Goal: a band gap of 1.023 eV ± 0.020 eV for ZnCdTeSe (R3m), by varying the thickness of a film with (11-20) faces. Calculations: PBE, VASP 6.6.1. Runs are possible only at 6.6, 10.9, 15.3 and 19.7 Å.

Start at 6.6 Å, which gives 1.515 eV. Since the first run, at an end setting, already gave a value that is too high, only one side is left. Next: 15.3 Å, giving 1.133 eV. Going on in the same direction, the run at 19.7 Å gives 1.018 eV. This matches 1.023 eV within the tolerance. The search ends after three runs.